Using rev-vdW-DF2 in VASP, we look for the biaxial strain in the (0001) plane that brings the volume per atom of ZrHf2Te2Se4 (P3m1) to 27.252 Å³, within 0.060 Å³. We can run calculations at -1, 0, +1 and +2 % and at no other settings.

At 0 %, the first value obtained is 26.452 Å³. As stretching a crystal usually gives it more volume, and the result so far is too low, +1 % is tried next. It yields 26.869 Å³. From a straight line through the last two runs, the target should lie near +1.9 %. A run at +2 %, the nearest setting on offer, gives 27.271 Å³. The result lies within the tolerance, which ends the search after three runs.